# Which of the crystals that contain beryllium meets the electronic permittivity requirement

This memo describes a search among 9 crystals that contain beryllium for a crystal whose electronic permittivity is 6.0, within 0.1. Each candidate is calculated in turn with LDA in Quantum ESPRESSO. The structures used here come from an earlier relaxation with PBEsol. For each candidate, the band gap has been calculated before. These values are collected in the table below.

```
candidate    structure  band gap (eV)
BeO           wurtzite            7.6
BeS        zinc blende            2.9
Be2CdN2          P-3m1            1.3
ZnBe2N2          P-3m1            3.3
MgBe2N2          P-3m1            4.1
BeO          rock salt            8.3
BeO        zinc blende            6.7
BeF2            P6_222            7.8
CaBe2N2          P-3m1            1.8
```

Since earlier results for crystals that contain beryllium mostly pair a larger band gap with a lower electronic permittivity, the band gap of each candidate serves as a guide to its electronic permittivity.

The search begins with BeO (wurtzite). Its electronic permittivity is 3.1.

The result is below the target. We therefore move to a crystal with a smaller band gap, namely ZnBe2N2 (3.3 eV), which gives 6.0.

This is the crystal the search was looking for.